The aim is to find the thickness of a hydrogen-capped film with (111) faces at which C (diamond) has a band gap of 8.56 eV, to within 0.05 eV. The runs use non-SCC DFTB+LJ in DFTB+ 25.1. Only the settings 4.1, 6.2, 8.2 and 10.3 Å are available, so the search is limited to these values.

The first run, at 4.1 Å, gives 9.12 eV.

The value from the first run, made at the extreme setting, is too high. With only one direction left, we take 6.2 Å next. The result is 8.56 eV.

This meets the target of 8.56 eV within the tolerance. The search is complete.